Finding the pressure at which BaSc2SnO6 (R32) reaches a target mean nearest-neighbour distance

The mean nearest-neighbour distance of BaSc2SnO6 (R32) should come to 2.0432 Å, within 0.0020 Å. Calculations in UPET 0.3.1 with PET-OMat-S show at which pressure this happens. Runs are possible only at 0, 4, 8, 12 and 16 GPa.

A run at 0 GPa opens the search with 2.0713 Å. With the value too high, the search turns to 4 GPa, because pressure usually brings the atoms closer together. The run gives 2.0620 Å. A straight line through the last two results puts the target at roughly 12.1 GPa. At 12 GPa, the nearest setting available, the value is 2.0445 Å. The result is close enough to the target of 2.0432 Å. The search stops here.